The question considered is which pressure brings the mean nearest-neighbour distance of NaBiO3 (R-3) to 2.1686 Å, with a tolerance of 0.0020 Å. It is answered by PBE calculations in VASP. Calculations are available only at the following settings: 0, 1.5, 3, 4.5 and 6 GPa.

The search begins at 0 GPa, where the result is 2.1820 Å. As pressure usually brings the atoms closer together, and the value obtained so far was too high, the search continued with 1.5 GPa. The result was 2.1693 Å. The result is close enough to 2.1686 Å, so no further runs are needed. The search took two runs.